The share of Mg replaced by Zn is varied until the lattice parameter a of Mg2SiGeO6 (Cc) lies within 0.01 Å of 9.53 Å. The lattice parameter a is obtained with r2SCAN in VASP. Only the settings 0, 25, 50 and 75 % are available for calculation.

A first calculation at 0 % gives 9.50 Å. A value that is too low at the end of the range leaves only one direction open. This was the case for the first run. The next run used 25 %. The calculation gave 9.53 Å. The target is met within the tolerance. The search ends with this run.